The task is to find the pressure at which ZrN (rock salt) has a density of 7.70 g/cm³, within 0.01 g/cm³. I use PET-OMAD-S in UPET 0.3.1 for the calculations. You can choose among 0, 2.5, 5 and 10 GPa, since these are the settings at which runs can be done.

The first calculation is at 0 GPa. It gives 7.42 g/cm³.

With the value too low, I look at what we know: pressure raises the density. This points me to 5 GPa, and that run gives 7.57 g/cm³.

A straight line through the last two runs reaches the target at about 9.3 GPa. The nearest setting available is 10 GPa, and it gives 7.70 g/cm³.

This meets the target of 7.70 g/cm³ within the tolerance, and the search stops.